**Setting the volume per atom of BiSb3Te5Se (R3m) through the biaxial strain in the (0001) plane**

At what biaxial strain in the (0001) plane does BiSb3Te5Se (R3m) reach a volume per atom of 31.64 Å³, to within 0.06 Å³? I run PBE+D3(BJ) calculations in VASP to answer that. I can run the calculations at -2, -1, 0, +1 and +2 % and at no other settings.

My first run is at 0 %. It gives 31.05 Å³. At this point the result is too low, and stretching a crystal usually gives it more volume. That points to +2 %, and the run there gives 31.60 Å³. It falls within the tolerance, which ends the search after two runs.